This search asks which biaxial strain in the (0001) plane gives CdS (wurtzite) a band gap of 1.036 eV, within 0.006 eV. The calculations are done with PBE in VASP. Runs can be done at 0, +1, +2 and +3 %, but not at any setting in between or beyond.

The first run, at 0 %, gives 1.106 eV. The value from the first run, taken at one end of the settings, is too high. Settings on one side are all that is left to try. Next comes +1 %, giving 1.088 eV. A linear estimate from the last two runs points to about +3.9 %. We use +3 %, the nearest setting we can run, and obtain 0.984 eV. A straight line through the last two runs reaches the target at about +2.0 %. The nearest available setting is +2 %, which gives 1.034 eV. This lies within the tolerance, and we stop here after four runs.